Out of 12 crystals that contain scandium, which one has a band gap of 0.93 eV within 0.20 eV? Candidates are calculated one at a time with r2SCAN in the unnamed code to answer this.

Here are the values of formation energy for the candidates, all from earlier calculations:

```
candidate,formation energy (eV/atom)
ScZnCuSe3 (Cm),-1.0236
ScAl5N6 (P3m1),-1.6199
YScGaN3 (C2/c),-1.3132
ScZrAg3Hg3 (Pm),-0.1686
Y2ScAlO6 (P4/mmm),-3.4134
ScAlO3 (R32),-3.4927
Ca2Sc2O5 (Ima2),-3.4942
ScPd3 (Cu3Au type),-0.8836
Sc2InCu3O6 (C2/m),-2.1572
LaScGa2O6 (I-42m),-2.8123
ScTa3O9 (Pnma),-3.2044
ScZrHg6 (P-6m2),-0.1972
```

In earlier results for crystals that contain scandium, those with a higher formation energy have mostly had a smaller band gap, and this guides the choice here.

For the first candidate, ScZrHg6, the calculated band gap is 0.00 eV.

Being too low, this calls for a candidate with a formation energy that is lower. ScPd3, at -0.8836 eV/atom, gives 0.00 eV.

The value falls short, so the next choice is ScAl5N6, whose formation energy of -1.6199 eV/atom is lower. Its result is 3.43 eV.

The last two results, joined by a straight line, suggest a formation energy of about -1.0832 eV/atom. That makes ScZnCuSe3 the next choice, with -1.0236 eV/atom, and it returns 1.43 eV.

Unfortunately this one ends without a hit. Every result so far, read together with the rule that steered the search, points to a formation energy between -1.0236 eV/atom and -0.8836 eV/atom, and none of the candidates we haven't tried yet lies in that range. For the record, ScZnCuSe3 came closest to 0.93 eV with 1.43 eV.